The question here is which pressure gives Nb (bcc) a volume per atom of 17.17 Å³, within 0.03 Å³. I calculated it with vdW-DF-cx in SIESTA. I have 0, 2, 4, 6 and 8 GPa to choose from when setting up runs, and nothing in between.

I began with 0 GPa and got 17.67 Å³. The result so far is too high. Since pressure lowers the volume per atom, I moved to 2 GPa, which gives 17.50 Å³.

A straight line through the last two runs reaches the target at about 5.9 GPa. The nearest setting available is 6 GPa, which gives 17.15 Å³. That is close enough to 17.17 Å³, so I ended the search here.